At which biaxial strain in the (0001) plane does In2SeS (P-6m2) reach a volume per atom of 28.81 Å³, within 0.06 Å³? Runs with rev-vdW-DF2 in Quantum ESPRESSO answer this. The grid of settings is fixed at -1, 0, +1 and +2 %, so every run has to use one of these.

Starting at 0 %: 28.42 Å³. As stretching a crystal usually gives it more volume, a value that is too low calls for a step toward +2 %. That run gives 29.16 Å³. The last two runs put the target at about +1.1 % on a straight line. The closest setting, +1 %, gives 28.79 Å³. Close enough to the target of 28.81 Å³. Search finished.